**The density of crystals of space group Pm that contain silicon and the search for a wanted value**

We seek, among 9 crystals of space group Pm that contain silicon, a crystal with a density of 13.08 g/cm³ to within 0.30 g/cm³. Each candidate is calculated in turn with PBEsol, using VASP 6.6.1.

What is known in advance is the mean atomic mass of each candidate, set out below.

| candidate | mean atomic mass (u) |
|---|---|
| PdPtSi | 109.86 |
| CoPt3Si4 | 94.56 |
| CoPd3Si4 | 61.32 |
| Si9GeC2 | 29.12 |
| HfSi5N8 | 30.78 |
| ZrHf3Si2Ge2 | 103.52 |
| CoNi3Si4 | 43.42 |
| HfTiWMoSi4 | 77.31 |
| ZrHfTa2Si4 | 92.99 |

The candidates are chosen with a rule drawn from earlier results for crystals of space group Pm that contain silicon, in which those with a higher mean atomic mass have mostly shown a higher density.

A first calculation, for HfTiWMoSi4, gives 8.52 g/cm³.

Being too low, this points towards a higher mean atomic mass. The candidate PdPtSi, with a mean atomic mass of 109.86 u, gives 12.93 g/cm³.

The value lies within the tolerance, so this is the crystal the search was meant to find.